# Picking a crystal from crystals of two elements by its transverse speed of sound

The task is to pick out, among 11 crystals of two elements, one with a transverse speed of sound of 2.1 km/s, within 0.1 km/s. Each candidate is calculated in turn with MS2 in GPAW. The table below gathers the mean nearest-neighbour distance of each candidate, taken from earlier calculations.

```
candidate,mean nearest-neighbour distance (Å)
ZnO (rock salt),2.14
NbC (rock salt),2.23
Mg2Ge (antifluorite),2.76
GaAs (zinc blende),2.46
AgCl (rock salt),2.77
CdSe (wurtzite),2.64
MgO (rock salt),2.11
Mg2Sn (antifluorite),2.93
GaSb (zinc blende),2.65
NbMo (CsCl type),2.78
PbS (rock salt),2.97
```

In earlier calculations on crystals of two elements, a larger mean nearest-neighbour distance has mostly been accompanied by a lower transverse speed of sound, which gives the search a sensible direction. First in line is GaSb, with a calculated transverse speed of sound of 2.4 km/s. Being too high, the result points towards a larger mean nearest-neighbour distance, so Mg2Ge is tried next. Its mean nearest-neighbour distance is 2.76 Å, and it yields 3.8 km/s. The result for Mg2Ge moved away from the target, against the rule of thumb, so the mean nearest-neighbour distance is evidently not all that counts. The search goes on. Being too high, the result points towards a larger mean nearest-neighbour distance, so PbS is tried next. Its mean nearest-neighbour distance is 2.97 Å, and it yields 2.1 km/s. The result sits close enough to the target to settle the matter, and the search ends with this crystal after three runs.